The target is a band gap of 1.009 eV ± 0.009 eV for GeSnSe2 (Pm). The strain along [010] under uniaxial stress is varied, and each setting is evaluated with HSE06@PBE in GPAW. The geometries were taken from an earlier relaxation with r2SCAN+rVV10. Runs can be carried out at -1.5, -0.75, 0, +0.75 and +1.5 % and at no other settings.

The first run, at 0 %, gave 1.051 eV. A value above the target was obtained, and one run alone gives no direction, so -1.5 % was tried next, with the result 0.968 eV. A straight line through the last two runs reaches the target at about -0.76 %. The nearest available setting, -0.75 %, gave 1.008 eV. The required value of 1.009 eV is reproduced within the tolerance. No further settings were tried.

A complete list of the runs, in the order in which they were performed, is given in the table below.

```
strain (%)  band gap (eV)
0                   1.051
-1.5                0.968
-0.75               1.008
```